Screening crystals that contain selenium by net spin moment per atom

Using r2SCAN+rVV10 in VASP, we search 10 crystals that contain selenium for one with a net spin moment per atom of 1.3 μB, allowing a deviation of 0.1 μB. Candidates are calculated one at a time. The structures used here come from an earlier relaxation with rev-vdW-DF2, not with the method of the present calculations. From earlier calculations, the candidates have the following values of density of states near the Fermi level.

| candidate | structure | DOS within 0.2 eV of the Fermi level (states/eV per atom) |
|---|---|---|
| FeSe | rock salt | 1.49 |
| Zr2VSe6 | P-3m1 | 0.28 |
| VReTe2Se2 | P-6m2 | 0.41 |
| VGe2SbSe5 | P3m1 | 0.32 |
| Fe2TeSe | P4mm | 0.63 |
| Fe2SeSO | P-6m2 | 0.86 |
| MoSn2Se6 | C2/m | 0.28 |
| HfVPtSe6 | P3m1 | 0.31 |
| ReSnSe4 | P2/m | 0.43 |
| Cr2SeI2O | Pmm2 | 0.30 |

The choice of candidate is guided by earlier results for crystals that contain selenium, in which a higher density of states near the Fermi level mostly came with a larger net spin moment per atom.

For FeSe, the first candidate, the calculated net spin moment per atom is 1.8 μB. The value lies above the target. We therefore choose a crystal with a lower density of states near the Fermi level, namely Fe2SeSO (0.86 states/eV per atom), which gives 1.3 μB. Since this is close enough to 1.3 μB, we have found the crystal and stop here after two runs.